Goal: an ionisation energy of 3.9 eV, within 0.2 eV, among 12 films that contain rubidium. One candidate per run, calculated with PBEsol in VASP 6.6.1. Each candidate's band gap, as obtained in earlier calculations, is given here.

| candidate | crystal structure | film | band gap (eV) |
|---|---|---|---|
| Cs2RbI3(110) | I4/mmm | 7.5 Å | 4.0 |
| Rb3Sb(0001) | P6_3/mmc | 5.6 Å | 0.4 |
| Rb2NiF6(110) | Fm-3m | 5.9 Å | 1.8 |
| RbTcO4(001) | I4_1/a | 6.5 Å | 3.6 |
| RbF(001) | rock salt | 11.2 Å | 5.0 |
| RbBSe3(010) | P2_1/c | 12.3 Å | 1.7 |
| RbCl(110) | CsCl type | 16.5 Å | 4.4 |
| RbBr(001) | rock salt | 6.8 Å | 4.3 |
| Rb4HCl3(110) | P4/mmm | 16.1 Å | 3.0 |
| RbSO2F(001) | P2_1/m | 6.8 Å | 4.4 |
| RbTlO(100) | P4/nmm | 7.6 Å | 0.8 |
| Rb4PdPtC4(11-20) | P-3m1 | 5.3 Å | 0.8 |

Within films that contain rubidium, candidates with a larger band gap have mostly shown a higher ionisation energy in earlier results, which directs the selection.

Starting with Rb4PdPtC4(11-20), the result is 1.4 eV. Too low. A candidate with a larger band gap is next, Rb4HCl3(110) (3.0 eV), which gives 3.9 eV. This crystal is the match, found after two runs.